**Screening films that contain nickel for a target work function**

Among 11 films that contain nickel, one with a work function of 5.200 eV to within 0.020 eV is sought. Candidates are calculated one after another, using r2SCAN in VASP 6.6.1. The candidates and their mean nearest-neighbour distance, known from earlier calculations, are as follows.

<table>
<tr><th>candidate</th><th>crystal structure</th><th>film</th><th>mean nearest-neighbour distance (Å)</th></tr>
<tr><td>TaNi3(001)</td><td>Pmmn</td><td>13.5 Å</td><td>2.48</td></tr>
<tr><td>TiNiGe(010)</td><td>Pnma</td><td>3.8 Å</td><td>2.36</td></tr>
<tr><td>TiNiSiGe(100)</td><td>Pmn2_1</td><td>3.8 Å</td><td>2.40</td></tr>
<tr><td>NiPtGe2(100)</td><td>Pmn2_1</td><td>7.2 Å</td><td>2.38</td></tr>
<tr><td>NiB(001)</td><td>Cmcm</td><td>7.4 Å</td><td>1.92</td></tr>
<tr><td>NiPdSi2(010)</td><td>Pmmn</td><td>8.2 Å</td><td>2.34</td></tr>
<tr><td>CoNiSi3Ge(11-20)</td><td>R3m</td><td>7.6 Å</td><td>2.32</td></tr>
<tr><td>NiRuSi2(010)</td><td>Pmn2_1</td><td>5.5 Å</td><td>2.31</td></tr>
<tr><td>Al3NiPt(11-20)</td><td>P3m1</td><td>4.1 Å</td><td>2.46</td></tr>
<tr><td>NiSbS(001)</td><td>P2_13</td><td>5.9 Å</td><td>2.34</td></tr>
<tr><td>CoNiSiGe(110)</td><td>Pmm2</td><td>8.9 Å</td><td>2.32</td></tr>
</table>

The selection relies on a trend seen in earlier results for films that contain nickel: a larger mean nearest-neighbour distance mostly accompanies a smaller work function.

The first candidate is CoNiSi3Ge(11-20), with a calculated work function of 4.998 eV.

Since the value falls short of the target, the search moves to a smaller mean nearest-neighbour distance and takes NiRuSi2(010) (2.31 Å). Its result is 4.830 eV.

The value for NiRuSi2(010) runs counter to the rule of thumb and moves away from the target. Factors other than the mean nearest-neighbour distance evidently contribute, and further candidates are examined. As the result lies below the target, NiB(001) is chosen next for its smaller mean nearest-neighbour distance of 1.92 Å. It yields 5.204 eV.

The result agrees with the target of 5.200 eV within the tolerance, and this crystal is therefore the one that was sought.